The question is at which biaxial strain in the (001) plane the minimum direct gap of KLaC2O6 (Cm) reaches 4.00 eV, to within 0.01 eV. We answer it by calculation with AM05 in SIESTA. We should keep in mind that runs can only be made at the following settings: -1.5, 0, +1.5 and +3 %.

The first run, at 0 %, gives 4.07 eV. We are too high, but one run does not show which direction lowers the value. A second run at +1.5 % gives 4.00 eV. This is within the tolerance, and the search is complete after two runs.